Among 11 crystals that contain zinc, we are looking for one whose minimum direct gap is 2.358 eV, to within 0.050 eV. Each candidate is calculated in turn with WC in FLEUR. For the geometry, we relied on structures that had already been relaxed with r2SCAN. The following table gives the known mean atomic mass for every candidate.

| candidate | structure | mean atomic mass (u) |
|---|---|---|
| ZnSiAsP | I2_12_12_1 | 49.8 |
| ZnCd3Se2S2 | P3m1 | 78.1 |
| ZnSe | wurtzite | 72.2 |
| Zn5SeS4 | I-4m2 | 53.4 |
| ZnO | rock salt | 40.7 |
| MgZnPI | Pmm2 | 61.9 |
| MgZn3O4 | Cm | 35.6 |
| ZnO2 | Pa-3 | 32.5 |
| ZnS | zinc blende | 48.7 |
| MgZnTe2 | R3m | 86.2 |
| Sr2ZnP2 | I4/mmm | 60.5 |

Earlier results show that, for crystals that contain zinc, the minimum direct gap is mostly smaller where the mean atomic mass is higher. This is the rule we use to pick candidates. We begin with MgZn3O4, which gives 1.260 eV. Too low. The next candidate should have a lower mean atomic mass, so we pick ZnO2, with 32.5 u, and get 2.354 eV. That makes this crystal the one we wanted, and the search is done.